## Identification of a crystal with a given effective hole mass among crystals that contain aluminium

Among 10 crystals that contain aluminium, one with an effective hole mass of 0.44 mₑ, within 0.04 mₑ, was sought. The effective hole mass was calculated for one candidate at a time with VASP 6.6.1 at the optB88-vdW level. The crystal structures had been relaxed beforehand with PBEsol.

For each candidate, the minimum direct gap was determined in earlier calculations. These values are listed in the following table.

\begin{tabular}{lr}
\hline
candidate & minimum direct gap (eV) \\
\hline
Al5As3P2 (R3m) & 2.13 \\
ScAlO3 (R3c) & 4.86 \\
Al5In3P8 (Cm) & 1.66 \\
Sc3Al2N5 (C2/m) & 1.48 \\
Al5InSb6 (Pmm2) & 1.05 \\
AlIn3P4 (P-43m) & 1.18 \\
Al2O3 (C2/m) & 4.99 \\
ScAlN2 (Pna2\_1) & 2.63 \\
Al5In3Sb8 (Cm) & 0.66 \\
Sc2AlGaO6 (P-6m2) & 3.44 \\
\hline
\end{tabular}

Among crystals that contain aluminium, a larger minimum direct gap has mostly been found together with a larger effective hole mass in earlier results. The choice of the next candidate is guided by this.

The first candidate was Sc2AlGaO6, for which an effective hole mass of 1.18 mₑ was obtained.

The value exceeds the target. Accordingly, ScAlN2, whose minimum direct gap is smaller at 2.63 eV, was calculated next and yielded 0.87 mₑ.

Drawing a straight line through the previous two results pointed to a minimum direct gap of about 1.51 eV. Among those left, Sc3Al2N5 (1.48 eV) was closest. Its result was 0.43 mₑ.

The target of 0.44 mₑ is thus met within the tolerance, and the search is concluded after three runs.